Suppose we need the density of Al2SeS (R3m) to be 3.13 g/cm³, within 0.02 g/cm³. We find the pressure that achieves this by calculating with PBE+D3(BJ) in VASP at one setting after another. The calculations can only be run at the following settings: 0, 1.5, 3 and 4.5 GPa.

A first run at 4.5 GPa returns 3.31 g/cm³. The result so far is too high. Since pressure raises the density, the next setting should lie on the side that corrects this, so we ran 3 GPa, which gave 3.22 g/cm³. The last two runs define a straight line, and it meets the target at about 1.5 GPa. Since 1.5 GPa is the nearest setting we can use, we run there and find 3.12 g/cm³. This result meets the target within the tolerance, so we stopped the search at this point.